# In search of the right pressure: the density of AlRh (CsCl type)

Calculations with PBE, performed in SIESTA 5.4.2, are used to locate the pressure at which AlRh (CsCl type) has a density of 8.178 g/cm³, within 0.020 g/cm³. Within this study, a crystal can be computed at 0, 3, 6 and 12 GPa only.

A first calculation at 0 GPa yields 7.922 g/cm³.

It is well established that pressure raises the density. As the current result was too low, the setting 6 GPa was the sensible next choice, and it returned 8.165 g/cm³. The result falls within the tolerance, which concludes the search.